Searching crystals that contain selenium for a wanted minimum direct gap

We look among 17 crystals that contain selenium for one with a minimum direct gap of 1.220 eV, within 0.100 eV. Each candidate is calculated separately with PBE0 in the unnamed code. The crystal structures had been relaxed with PBEsol before these calculations.

The table lists the mean atomic mass of the candidates, which is known in advance.

```
candidate   structure  mean atomic mass (u)
Pb5Te2Se2S        R3m                   148
Sn3Pb3SeS5         Cm                   101
Pb6TeSe5        P-6m2                   147
Cu2Se           Pn-3m                    69
Cd5TeSe4        I-4m2                   101
Mg2SeS          P-4m2                    40
Mg5TeSe4        I-4m2                    57
WSe3           P4/ncc                   105
Pb2SeS           R-3m                   131
GaInCu2Se4        I-4                    78
Zn5TeSe4        I-4m2                    77
NaLiCu2Se2       Immm                    52
Cd6TeSe5         P3m1                   100
ZnCdSeS           R3m                    72
Bi2SeO2        I4/mmm                   106
W3SeO12          Pmm2                    51
Mg2SeS           R-3m                    40
```

For crystals that contain selenium, earlier results suggest a simple rule: a higher mean atomic mass usually means a smaller minimum direct gap. We let this rule steer the search.

The first candidate is Mg2SeS (R-3m), and its minimum direct gap comes out as 4.467 eV. The value exceeds the target, so Pb2SeS, with a higher mean atomic mass of 131 u, comes next and gives 1.160 eV. This is the crystal that meets the target of 1.220 eV, so the search is complete.